Crystals that contain bismuth screened for a target elastic constant C12

Target: elastic constant C12 of 117.3 GPa, within 4.0 GPa, among 11 crystals that contain bismuth. Method MACE-MPA-0, program MACE 0.3.16, one candidate per run.

From earlier calculations, the mean nearest-neighbour distance is available for every candidate. These values are tabulated below.

```
candidate,structure,mean nearest-neighbour distance (Å)
LaCu2BiSe2O2,P4mm,2.4394
LaMgBiSb,P4/nmm,3.1548
SmCuBiO4,I4mm,2.1772
Sc2AlBiO6,R-3,2.0207
AuRhBi4,I422,3.0397
La2FeBiO6,P-6m2,2.1970
Y4AlPd4Bi,P4/m,2.8630
TiAlRuBiO6,R3,1.9753
Zr5Bi3P,P6_3/mcm,2.8560
GaInBi2,P3m1,2.8193
Sc3BBi,Pm-3m,2.5332
```

Among crystals that contain bismuth, earlier results indicate that a larger mean nearest-neighbour distance mostly goes with a lower elastic constant C12. The choice of candidates was guided by this.

1. The search begins with Sc3BBi, which gives 30.0 GPa.
2. Below target, hence a candidate with a smaller mean nearest-neighbour distance: TiAlRuBiO6 (mean nearest-neighbour distance 1.9753 Å) gives 143.3 GPa.
3. A straight line through the last two results puts the target at a mean nearest-neighbour distance of about 2.1033 Å. Of those left, SmCuBiO4 comes nearest (2.1772 Å) and gives 131.7 GPa.
4. The target corresponds, by a straight line through the two latest results, to a mean nearest-neighbour distance of about 2.4278 Å. LaCu2BiSe2O2 is closest at 2.4394 Å. It gives 45.1 GPa.
5. From a straight line through the latest two points, a mean nearest-neighbour distance of about 2.2208 Å is expected. La2FeBiO6 (2.1970 Å) is calculated next: 114.8 GPa.

This crystal is the one sought, and the search ends here.